### Screening crystals that contain vanadium for a target density of states near the Fermi level

Out of 12 crystals that contain vanadium, we want the one with a density of states near the Fermi level of 0.648 states/eV per atom, within 0.020 states/eV per atom. Calculations use WC in SIESTA and treat one candidate at a time. Before the calculations, all structures were relaxed with a different method, PBEsol.

The following table gives the known mean atomic mass of each candidate.

| candidate | mean atomic mass (u) |
|---|---|
| HfVO4 (Cmmm) | 48.90 |
| BaVO3 (cubic perovskite) | 47.25 |
| TaVH (Cm) | 77.63 |
| Ti2VC2N (I4mm) | 30.78 |
| Sr2ScVO6 (P4/mmm) | 36.71 |
| Sr2VO4 (I4/mmm) | 41.45 |
| Ba2VGeS6 (P-3m1) | 59.06 |
| VSn2 (P6_222) | 96.12 |
| VMnBiAs (P3m1) | 97.45 |
| NbVN2 (P3m1) | 42.97 |
| V2FeRu (P4/mmm) | 64.70 |
| VMnPbAs (P3m1) | 97.00 |

For crystals that contain vanadium, earlier results suggest a simple rule: a higher mean atomic mass usually means a higher density of states near the Fermi level. We let this rule steer the search.

Our first candidate, Sr2ScVO6, gives 0.113 states/eV per atom. The result is below target, so TaVH, with a higher mean atomic mass of 77.63 u, is next. It gives 0.608 states/eV per atom. As the value falls short of the target, the next candidate is chosen with a higher mean atomic mass. This is VSn2 (96.12 u), which yields 0.636 states/eV per atom. So this is the crystal we were looking for.